This search uses PBE+D3(BJ) in VASP to find the pressure at which CdSn3O4 (Pmm2) reaches a mean nearest-neighbour distance of 2.1801 Å within 0.0010 Å. Only a fixed set of settings is available for the runs, namely 0, 1.5, 3, 4.5 and 6 GPa.

At 0 GPa, the starting point, the calculation yields 2.1970 Å. The result so far is too high. Since pressure usually brings the atoms closer together, the next setting should lie on the side that corrects this, so we ran 1.5 GPa, which gave 2.1875 Å. A straight line through the last two runs reaches the target at about 2.7 GPa. The nearest available setting is 3 GPa, which gives 2.1798 Å. This result meets the target within the tolerance, so we stopped the search at this point.